Searching crystals that contain calcium for a target formation energy

Here the aim was a formation energy of −3.158 eV/atom, within 0.100 eV/atom, among 13 crystals that contain calcium. Each candidate was calculated in turn at the PBEsol level in GPAW. Values of the mean nearest-neighbour distance from earlier calculations are available for all candidates and are collected in the table below.

```
candidate            mean nearest-neighbour distance (Å)
CaCuO2 (P4/mmm)                                     2.06
CaLi5 (P6/mmm)                                      3.01
CaZnAg (C2/m)                                       2.78
CaIn2Si2 (P4mm)                                     2.77
BaCaTi2O6 (Pmm2)                                    2.03
CaCoNiP2 (I-4m2)                                    2.39
CaIr2 (cubic Laves)                                 2.80
CaZn5 (P6/mmm)                                      2.65
Ca2CdH6 (I4/mmm)                                    2.06
Ca2ZrTiO6 (Amm2)                                    2.00
Ca3H2I4 (I4/mmm)                                    2.62
BaCaRu2O6 (I-42m)                                   2.09
Rb2Ca2SbAs (P4mm)                                   3.20
```

In earlier results for crystals that contain calcium, those with a larger mean nearest-neighbour distance were mostly found to have a higher formation energy, and the candidates were selected accordingly.

1. With CaCuO2 as the first candidate, the formation energy is −1.822 eV/atom.
2. Being too high, the value calls for a smaller mean nearest-neighbour distance. For Ca2ZrTiO6, with 2.00 Å, the result is −3.211 eV/atom.

This crystal is therefore the one sought, and the search ended after two runs.